# Finding the strain along [001] under uniaxial stress at which BaCu2O2 (I4_1/amd) reaches a target minimum direct gap

At which strain along [001] under uniaxial stress does the minimum direct gap of BaCu2O2 (I4_1/amd) come to 2.781 eV, within 0.020 eV? This was determined from HSE06 calculations in VASP. Only the settings 0, +1, +2 and +3 % are accessible in the present set of runs.

We started at +3 %, which gives 2.999 eV. +2 % was tried next, because the first run, made at the end of the range of settings, gave a value that was too high and left candidates on one side only. It gave 2.894 eV.

From a straight line through the two most recent points, the target lies at roughly +0.9 %. At +1 %, the closest setting available, we obtain 2.789 eV. Since this result is within the tolerance, no further runs were needed. In total, the search took three runs.